Using SevenNet with SevenNet-0, substitution energy is calculated candidate by candidate to find which of 16 zinc-doped crystals reaches 5.4 eV within 0.2 eV. The table below lists the change in volume per atom of each candidate, known from earlier calculations.

| candidate | crystal structure | defect | change in volume (%) |
|---|---|---|---|
| PtSi | Pnma | Zn-doped, cell of 32 atoms | 0.437 |
| MnGaCo2 | Heusler | Zn-doped, cell of 32 atoms | 0.008 |
| Pt2Si3 | P6_3/mmc | Zn-doped, cell of 30 atoms | 1.427 |
| LaAl3Au | I4mm | Zn-doped, cell of 25 atoms | -0.082 |
| Al2SiO5 | Pnnm | Zn-doped, cell of 32 atoms | 2.359 |
| CdS | NiAs type | Zn-doped, cell of 36 atoms | -1.121 |
| InAs | zinc blende | Zn-doped, cell of 32 atoms | -1.637 |
| Hf4Co7Ge6 | Im-3m | Zn-doped, cell of 34 atoms | 1.210 |
| WSiGe | I4mm | Zn-doped, cell of 27 atoms | 0.034 |
| Al3Rh | P4/mmm | Zn-doped, cell of 32 atoms | 0.794 |
| Fe4CoNi2Pt | P4/mmm | Zn-doped, cell of 32 atoms | 0.329 |
| LiMg7 | P-6m2 | Zn-doped, +0.5% biaxial strain in the (0001) plane, cell of 24 atoms | -1.429 |
| AlGa8Ni6 | R-3 | Zn-doped, cell of 30 atoms | -0.140 |
| CdPbSeS | R3m | Zn-doped, cell of 28 atoms | 0.092 |
| ScAlIn2O6 | R3 | Zn-doped, cell of 40 atoms | 2.023 |
| Al | fcc | Zn-doped, cell of 27 atoms | -0.113 |

For zinc-doped crystals, earlier results show that a larger change in volume per atom mostly goes with a higher substitution energy. This trend guides the choice of the next candidate.

The calculation for Zn-doped Hf4Co7Ge6 comes first and returns 0.4 eV. Since the value is too low, Zn-doped Al2SiO5 is tried next, having a larger change in volume per atom of 2.359 %. It yields 5.3 eV. Since this agrees with the target of 5.4 eV, the search ends with this crystal.